Among 12 films that contain gallium, we look for an ionisation energy of 4.6 eV, within 0.1 eV. One candidate at a time, LDA calculations in SIESTA give the ionisation energy. A relaxation with PBE provides the crystal structures for these calculations. The following table gives the band gap of the candidates, taken from earlier calculations.

```
candidate,crystal structure,film,band gap (eV)
GaInSbAs(11-20),R3m,8.8 Å,0.7
AlGaO3(10-11),R-3,12.2 Å,2.4
Ga3InSb4(11-20),R3m,11.2 Å,0.4
Al2GaInN4(010),Cm,6.5 Å,1.6
GaAlN2(11-20),P3m1,4.8 Å,1.5
Ga3SbAsP(11-20),P3m1,4.1 Å,1.5
GaSb(110),zinc blende,8.8 Å,0.5
GaIn2Sb2As(11-20),P3m1,4.5 Å,1.2
AlGaAsN(11-20),R3m,5.3 Å,0.5
GaInBAs3(11-20),P3m1,7.9 Å,0.7
InGaZnO4(11-20),R3m,8.4 Å,1.3
Al2Ga3Sb2As3(100),I-4m2,4.2 Å,1.1
```

We choose candidates using a trend from earlier results for films that contain gallium: where the band gap is larger, the ionisation energy is mostly higher.

Our first calculation, for Ga3SbAsP(11-20), yields 5.3 eV.

We need a lower result, so we take GaIn2Sb2As(11-20), with a smaller band gap of 1.2 eV. The calculation gives 5.1 eV.

Too high, so we pick GaInSbAs(11-20), with a smaller band gap of 0.7 eV, and get 4.8 eV.

Fitting a straight line to the last two results gives about 0.4 eV for the band gap. The closest candidate left is Ga3InSb4(11-20) (0.4 eV), which yields 4.6 eV.

That makes this crystal the one we want, and we stop here.